Using VASP 6.6.1 with AM05, lattice parameter a is calculated candidate by candidate to find which of 8 crystals of space group I4/mmm that contain carbon reaches 4.331 Å within 0.050 Å.

The table below lists the known mean atomic mass of every candidate.

```
candidate,mean atomic mass (u)
YNi2B2C,40.0
Sc2GaC2,36.7
Hf4CN3,96.0
YPd2B2C,55.9
Sc2PC2,29.0
CaC2,21.4
Zr4CN3,52.4
Sc2BC2,24.9
```

The choice of candidates relies on a trend from earlier results for crystals of space group I4/mmm that contain carbon: a higher mean atomic mass mostly goes with a larger lattice parameter a. Starting with Sc2BC2 yields 3.300 Å. Next is YPd2B2C, whose mean atomic mass of 55.9 u is higher. Its result is 3.723 Å. A higher mean atomic mass is needed, and Hf4CN3 (96.0 u) is calculated next, returning 4.512 Å. The search concluded without a match. Based on the results obtained and the rule guiding the selection, the desired crystal should have a mean atomic mass between 55.9 u and 96.0 u, yet none of the remaining untried candidates falls within this range. The closest computed value, 4.512 Å, was found for Hf4CN3.